For NbMo3N4 (P-6m2) we seek the biaxial strain in the (10-10) plane that brings its mean nearest-neighbour distance to 2.168 Å, allowing a tolerance of 0.001 Å. The calculations are run with PET-OMat-S in UPET. It should be borne in mind that the computations are limited to -2, -1, 0, +1 and +2 %.

The first run, at -2 %, gives 2.157 Å.

It is known that stretching a crystal usually moves its atoms apart. With the present result too low, that points us towards -1 %, and the calculation there gives 2.168 Å.

The value is now close enough to 2.168 Å, and no further runs are needed.